## Setting the band gap of WMo3O8 (P-6m2) through the strain along [1-100] under uniaxial stress

The task was to find, by calculation with rev-vdW-DF2 in Quantum ESPRESSO 7.5, the strain along [1-100] under uniaxial stress at which WMo3O8 (P-6m2) has a band gap of 0.65 eV within 0.01 eV. I should say that runs are possible at -2, -1, 0, +1 and +2 % and at nothing in between.

The first run was at 0 %, with a result of 0.50 eV.

That is too low, and from one run alone it isn't clear which way to go, so the second run was at -1 %. It gave 0.58 eV.

A linear estimate from the last two runs gives about -1.9 %. The next run was therefore at -2 %, the nearest available setting, with a result of 0.65 eV.

That meets the target within the tolerance, so there was no need to go further. In all, the search used three runs.